**A target maximum zone-centre phonon frequency without LO shift among crystals that contain calcium**

Target: a maximum zone-centre phonon frequency without LO shift of 714.16 cm⁻¹, within 20.00 cm⁻¹, among 12 crystals that contain calcium. Candidates are computed in turn with rigid-ion Morse in LAMMPS. Earlier calculations already provide the bulk moduli of the candidates, shown here:

```
candidate    structure  bulk modulus (GPa)
Ca6GeO8          Fm-3m               113.4
SrCaSn2O6        Fm-3m               157.1
SrCaO2            R-3m                95.2
Sr3Ca2O5          C2/m                89.3
SrCa4O5           C2/m               107.9
BaCaZr2O6         Cmcm               165.8
Ba7CaSn8O24      Pm-3m               154.5
CaMgTi2O6         Imm2               185.9
Sr2CaTi2O7        I4mm               142.1
Ca2Ge3O8          C2/m               148.9
SrCa3O4           R-3m               106.9
SrCaTi2O6       P4/mmm               172.9
```

Since a higher bulk modulus has mostly meant a higher maximum zone-centre phonon frequency without LO shift for crystals that contain calcium in earlier results, the next candidate is picked by its bulk modulus.

The first candidate, Ba7CaSn8O24, gives 834.70 cm⁻¹. To come down, the next choice is Sr2CaTi2O7, whose bulk modulus of 142.1 GPa is lower. It gives 708.92 cm⁻¹. This crystal is the one the search was looking for.